Among 12 crystals of space group Cm that contain nitrogen, a crystal with a density of 6.7 g/cm³ (tolerance 0.1 g/cm³) is sought. Each candidate is calculated separately with PET-OMAD-S in UPET. Known values of mean atomic mass for all candidates:

```
candidate      mean atomic mass (u)
Y2ScAlGaIn3N8                  48.5
InB2PN2                        32.6
Al4Ga3InN8                     34.0
InB2SbN2                       47.7
YGa3N4                         44.3
Y3Ga3In2N8                     51.1
InB2AsN2                       39.9
ScGaN2                         35.7
Y2AlGa2N5                      41.4
HfGeSn2N4                      68.1
LuScIn2N4                      63.2
Sc4Al2InN7                     31.9
```

In earlier results for crystals of space group Cm that contain nitrogen, crystals with a higher mean atomic mass mostly also had a higher density, and this is used to direct the search. The search begins with HfGeSn2N4, which gives 7.4 g/cm³. Above target. Selecting a lower mean atomic mass: LuScIn2N4, mean atomic mass 63.2 u, result 8.5 g/cm³. For LuScIn2N4, the deviation from the target increased, against the expected tendency. This shows that mean atomic mass is not the only factor. The search proceeds. Since the value exceeds the target, the search moves to a lower mean atomic mass. Y2ScAlGaIn3N8, at 48.5 u, gives 6.8 g/cm³. The search is complete: the crystal sought has been identified after three runs.